The question is which of 11 crystals of space group Pm has a longitudinal speed of sound of 4.9 km/s, within 0.1 km/s. I calculate the longitudinal speed of sound for one candidate at a time with PET-OMat-S in UPET. I use the known mean atomic mass of each candidate, given in this table:

| candidate | mean atomic mass (u) |
|---|---|
| Ni3Pd2PtSiGe2 | 84 |
| Ni3RuSi4 | 49 |
| Y4AlGaSb6 | 99 |
| Sb2Te2Se | 116 |
| MnFe4Co3 | 57 |
| MgZnCd2S4 | 55 |
| Ge12SnC3 | 64 |
| Mg2CdCuO4 | 36 |
| Ge2SnN4 | 46 |
| ZrNi2PdSi4 | 53 |
| Ti3Co2Pt2Si | 85 |

Earlier results for crystals of space group Pm show that those with a higher mean atomic mass mostly have a lower longitudinal speed of sound. I use this to guide the choice of the next candidate.

1. Run 1: Sb2Te2Se, with a longitudinal speed of sound of 2.0 km/s.
2. The value is below the target. I move to Ge12SnC3, whose mean atomic mass is lower (64 u), and obtain 4.8 km/s.

At 4.8 km/s, Ge12SnC3 meets the target of 4.9 km/s. I needed two runs.